Volume per atom of AlIn2Se3 (P1) as a function of strain along [010] under uniaxial stress

We want the strain along [010] under uniaxial stress at which AlIn2Se3 (P1) has a volume per atom of 28.344 Å³, with a tolerance of 0.020 Å³. Each run is a rev-vdW-DF2 calculation in VASP 6.6.1. For this question, the set of allowed settings is fixed: 0, +1.2, +2.4 and +3.6 %.

Run 1 is at 0 % and gives 28.182 Å³.

The next run uses +1.2 % and gives 28.341 Å³. This choice follows from two facts: the value so far is too low, and stretching a crystal usually gives it more volume.

The result meets the target of 28.344 Å³ within the tolerance. The search stops here.